Identifying a crystal with a specified formation energy among crystals of space group Fm-3m

The aim was to find which of 10 crystals of space group Fm-3m has a formation energy of -2.68 eV/atom, within 0.10 eV/atom. Candidates were calculated one after another using MACE-MPA-0 in MACE.

Earlier calculations provide the mean nearest-neighbour distance for every candidate. These values are given in the following table.

| candidate | mean nearest-neighbour distance (Å) |
|---|---|
| Ga8P7N | 2.4665 |
| Fe3Sn | 2.6081 |
| LiHf2BiO6 | 2.2198 |
| Sc6Al2O | 2.4051 |
| LaPb2PO6 | 2.0355 |
| Cs2InAgBr6 | 3.0030 |
| PaBa2NdO6 | 2.3993 |
| BaCaTa2O6 | 2.2069 |
| Sr2CdOsO6 | 2.1627 |
| Mg2ZrHfO6 | 2.2060 |

In earlier results for crystals of space group Fm-3m, crystals whose mean nearest-neighbour distance is larger mostly have a higher formation energy. We rely on this trend when selecting candidates. The first candidate was BaCaTa2O6, with a formation energy of -2.94 eV/atom. The value was too low. The next candidate, LiHf2BiO6, has a larger mean nearest-neighbour distance of 2.2198 Å, and it gave -2.65 eV/atom. It is therefore the crystal that was looked for. The search required two runs.